Finding the thickness of a film with (110) faces that gives BN (zinc blende) a target minimum direct gap

Runs with PBEsol in VASP 6.6.1 are used to find the thickness of a film with (110) faces at which the minimum direct gap of BN (zinc blende) equals 0.567 eV within 0.100 eV. Calculations are available only at the following settings: 3.8, 8.9, 14 and 19.1 Å.

The search begins at 19.1 Å, with a result of 2.932 eV.

Starting at an extreme setting gave a value above the target. The remaining candidates therefore all lie on one side, and 14 Å is tried next. The result is 2.892 eV.

The direction was right, the step too small. A run at 8.9 Å, further on, gives 2.615 eV.

Continuing in the same direction, the run at 3.8 Å yields 0.570 eV.

That falls within the tolerance, which ends the search. It took four runs in total.